Using PBEsol in VASP, the elastic constant C13 is calculated candidate by candidate until one of the 13 crystals that contain lanthanum comes within 4 GPa of 58 GPa.

The table below lists the formation energy of each candidate, taken from earlier calculations.

| candidate | structure | formation energy (eV/atom) |
|---|---|---|
| LaEuO3 | P3m1 | -3.250 |
| LaTaSiGeO8 | I-4m2 | -2.658 |
| NaLaTi2O6 | P4/mmm | -3.165 |
| LaYS3 | P3m1 | -2.101 |
| RbLaSe2 | R-3m | -1.784 |
| LaPd5 | P6/mmm | -0.550 |
| LaYBe3As4 | P-6m2 | -0.503 |
| LaNbSiGeO8 | I-4m2 | -2.605 |
| NaLi2LaSb2 | P-3m1 | -0.839 |
| LaYSe3 | P3m1 | -1.854 |
| LaYO3 | P3m1 | -3.562 |
| La2MnCdO6 | R-3 | -2.570 |
| LaB2C2 | P4/mbm | -0.478 |

For crystals that contain lanthanum, earlier results suggest that the elastic constant C13 is mostly lower where the formation energy is higher. Candidates are chosen with this in mind. For RbLaSe2, the first candidate, the result is 21 GPa. With the result too low, LaTaSiGeO8 follows, having a lower formation energy of -2.658 eV/atom. It gives 132 GPa. The last two results, joined by a straight line, point to a formation energy near -2.075 eV/atom. Next is LaYS3, whose formation energy of -2.101 eV/atom is the closest remaining. The result is 56 GPa. The search ends here, since this crystal meets the target of 58 GPa.